This page records a search among 14 crystals that contain germanium for a minimum direct gap of 0.520 eV (tolerance 0.100 eV). Each candidate was calculated individually with r2SCAN as implemented in VASP. The table below gives, for each candidate, the volume per atom obtained in earlier calculations.

```
candidate       structure  volume per atom (Å³)
SiGeO4               Pnc2                 8.403
SiGe2                Imma                21.825
Si3Ge2C5              R3m                11.472
Zr2NiPtGe2          P-4m2                18.184
Ru2Ge3              P-4c2                15.278
NbRhGe       half-Heusler                17.473
ZrHfGe2O8            C222                12.312
Si9Ge5                 C2                21.021
GeTe2O6            P2_1/c                15.264
Ge3Sb2Te3S3            Cm                28.448
GeSnTe2              R-3m                29.352
ZnGeP2              I-42d                19.870
SiGeSn2O8              C2                15.814
Hf2GeN4             P-3m1                13.585
```

For crystals that contain germanium, earlier results indicate that the minimum direct gap is mostly smaller where the volume per atom is larger. The choice of candidates follows this tendency.

Starting with Zr2NiPtGe2, the result is 0.836 eV. To lower the result, a candidate with a larger volume per atom is needed. Si9Ge5, at 21.021 Å³, gives 1.131 eV. Against the rule of thumb, Si9Ge5 takes the result further from the target. This indicates that the volume per atom does not account for everything, and the search is continued. The next candidate is SiGe2, selected for its larger volume per atom of 21.825 Å³, since the previous value was too high. Its result is 0.617 eV. This crystal meets the target within the tolerance and is the one sought.